# Maximum atomic spin moment as a criterion for choosing among crystals that contain cadmium

The question considered here is which of 11 crystals that contain cadmium has a maximum atomic spin moment of 2.84 μB, within 0.10 μB. The maximum atomic spin moment is calculated for one candidate at a time with r2SCAN in the unnamed plane-wave code. The mean nearest-neighbour distance of each candidate, known from earlier calculations, is listed in the table below.

| candidate | structure | mean nearest-neighbour distance (Å) |
|---|---|---|
| Mn2CdHgS4 | P3m1 | 2.470 |
| Mn3CdGe2 | P6/mmm | 2.553 |
| Cr2CdS4 | spinel | 2.435 |
| MnCd4Te4Se | R3m | 2.755 |
| La2MnCdO6 | R-3 | 2.033 |
| MnCdTe2 | P-4m2 | 2.773 |
| MgCd3Co2O6 | P31m | 2.014 |
| VCd3 | I4/mmm | 2.976 |
| Pr3CdC | Pm-3m | 2.777 |
| MgCd3Cu2O6 | P31m | 2.001 |
| CdMoF6 | R-3 | 1.994 |

Among crystals that contain cadmium, a larger mean nearest-neighbour distance has generally gone together with a larger maximum atomic spin moment in earlier results, and the search makes use of this. MnCdTe2 is calculated first and gives 4.57 μB. The value lies above the target. The search therefore turns to Cr2CdS4, whose mean nearest-neighbour distance of 2.435 Å is smaller, and obtains 2.81 μB. Its value lies within the tolerance, and this crystal is accordingly the one that was sought. The search required two runs.